### Tuning the transverse speed of sound of BN (zinc blende) by adjusting the share of B replaced by Al

At what share of B replaced by Al does the transverse speed of sound of BN (zinc blende) reach 10.6 km/s, to within 0.2 km/s? Calculations with PBEsol in VASP answer the question. The calculations can only be run at a fixed set of settings, however: 0, 25, 50, 75 and 100 %.

At 100 %, the starting point, the result is 6.1 km/s. The search began at an extreme setting, and the result came out too low. That leaves settings on one side only. Trying 50 % next gives 7.3 km/s.

Since the last step helped but did not reach the target, the following run is further along, at 0 %, with a result of 10.5 km/s. Close enough to the target of 10.6 km/s, that result ends the search.